This search looks for the biaxial strain in the (10-10) plane that brings the minimum direct gap of BaO (NiAs type) to 3.846 eV, to within 0.004 eV, using HLE16 in VASP 6.6.1. The geometry of each crystal came from an earlier relaxation with HSE06, a method other than the one used for the values here. Runs are available at -3, -2, -1 and 0 % and at no other settings.

To begin with, a run at 0 % gives 3.870 eV. The search began at the edge of the range, where the result turned out too high. That narrowed the options to settings on one side only, and the following run, with −2 %, gives 3.817 eV. A linear estimate from the last two runs points to roughly −0.9 %, so the next run uses the nearest available setting, −1 %, and yields 3.848 eV. That is within the tolerance, so the search ends there, after three runs.